This example shows how to search 10 crystals of three elements for a band gap of 1.40 eV, to within 0.10 eV, by calculating the band gap of one candidate at a time with optB86b-vdW in VASP. These calculations start from crystal structures that had been relaxed with another method, namely PBEsol. The mean atomic mass is already known for all the candidates. It is listed below.

```
candidate                  mean atomic mass (u)
TiSiGe (F222)                              49.5
ZrHfO4 (P2_1/c)                            55.6
CuAg2Sn (P2_1/m)                           99.5
Al3AsP2 (Imm2)                             36.3
BaCaS2 (R-3m)                              60.4
RbCdF3 (cubic perovskite)                  51.0
Sn2CS (P6_3/mmc)                           70.4
AuPtSn8 (C222)                            134.2
CdSnP2 (I-42d)                             73.3
W3Si5Ge (Fmm2)                             85.0
```

A helpful pattern from earlier results on crystals of three elements is that a higher mean atomic mass usually comes with a smaller band gap. We follow it when choosing. The first candidate is CuAg2Sn. Its band gap comes out as 0.00 eV. We are below the target, so we go to Sn2CS, whose mean atomic mass is lower at 70.4 u. This gives 0.00 eV. That falls short of the target, so we choose a candidate with a lower mean atomic mass, namely Al3AsP2 at 36.3 u. The calculation gives 1.46 eV. That falls within the tolerance, so the search among the crystals is complete.